We searched for the biaxial strain in the (0001) plane that brought the density of Al4In4Sb3AsP4 (R3m) to 4.426 g/cm³, to within 0.006 g/cm³, using r2SCAN calculations in the unnamed plane-wave code. Only a fixed set of settings was available for the simulations: -1, -0.5, 0, +0.5 and +1 %.

Starting at −1 %, the calculation returned 4.472 g/cm³. With the current value too high, the search drew on a basic fact: stretching a crystal usually lowers its density. Following it, the next run was made at −0.5 % and gave 4.439 g/cm³. The change was in the right direction but too small, so 0 % was tried next and gave 4.407 g/cm³. In the end the target of 4.426 g/cm³ was bracketed but not met. The results for the neighbouring settings −0.5 % and 0 % both fell outside the tolerance, with −0.5 % nearer at 4.439 g/cm³. Joining them with a straight line gave an estimate of about −0.30 % for the point where the target would be reached.